At what biaxial strain in the (100) plane does the in-plane stress of InPS4 (I-4) reach -0.702 GPa, to within 0.070 GPa? We answer this with calculations using PBEsol in the unnamed plane-wave code. Runs are available only at -1.5, -0.75, +0.75 and +1.5 %, and no intermediate settings may be used.

We begin at +1.5 % and obtain 0.636 GPa. So far the value is too high. Since more stretching needs more tensile stress, the next setting should lie on the side that corrects this, and we therefore try -0.75 %, which gives -0.347 GPa.

From a linear estimate through the last two runs, the target should lie near -1.56 %. The closest setting on offer is -1.5 %, which gives -0.716 GPa. The result is within the tolerance of the target, so we stop here, having made three runs.